### Finding the share of Al replaced by In at which AlSiCN (P3m1) reaches a target density

For AlSiCN (P3m1), which share of Al replaced by In brings the density to 4.20 g/cm³, within 0.10 g/cm³? We calculate it with HSE06, using VASP 6.6.1. Only 0, 33.3, 66.7 and 100 % are possible settings for a run here.

Run one, at 0 %: 3.26 g/cm³. The first run used a setting at the end of the range. Its result was too low. Only settings on one side remain. The next run uses 66.7 %. It gives 4.94 g/cm³. A straight line through the last two runs reaches the target at about 37 %. The nearest available setting is 33.3 %, and it gives 4.17 g/cm³. That is inside the tolerance. No further runs are needed.